To find where the elastic constant C11 of MgGeN2 (R3m) equals 281 GPa within 4 GPa, we vary the biaxial strain in the (0001) plane and calculate each setting with PBEsol in Quantum ESPRESSO 7.5. We compute this quantity only at -2.4, -1.2, 0, +1.2 and +2.4 %.

At 0 %, the calculation yields 261 GPa. This lies below the target, and one point cannot show how the value changes, so a second run follows at -2.4 %. It gives 305 GPa. Drawing a straight line through the two latest results places the target at about -1.1 %. At the nearest setting, -1.2 %, we find 283 GPa. This run satisfies the tolerance and completes the search.